The density of crystals of space group Pmmm and a search for a set value

There are 8 crystals of space group Pmmm to choose from. We want one with a density of 11.443 g/cm³, give or take 0.300 g/cm³. We calculate one candidate at a time with PBEsol in VASP. For each candidate, the mean atomic mass is known in advance. The values are listed here.

| candidate | mean atomic mass (u) |
|---|---|
| Pd2Pt2SiGe | 117 |
| Sc3GaN4 | 33 |
| CdSn3Te3Se | 116 |
| Mg2Cd2Te3Se | 92 |
| NaZnHCl2 | 32 |
| ZrHfTiNbO8 | 45 |
| Ge4TeSe2S | 76 |
| V2Ni5Pd5 | 77 |

I used a trend from earlier results for crystals of space group Pmmm. In these, a higher mean atomic mass mostly comes with a higher density. We start with ZrHfTiNbO8. The result is 6.295 g/cm³. Since the result is too low, we look for a higher mean atomic mass. CdSn3Te3Se has 116 u. Its result is 6.688 g/cm³. The value is too low, so the next crystal needs a higher mean atomic mass. We try Pd2Pt2SiGe (117 u) and get 12.364 g/cm³. The closest result was Pd2Pt2SiGe's, at 12.364 g/cm³. It is still outside the range where the wanted crystal should be. That range is 116 u to 117 u for the mean atomic mass, based on the results so far and the search rule. No untried candidate falls inside it, so the search ends here.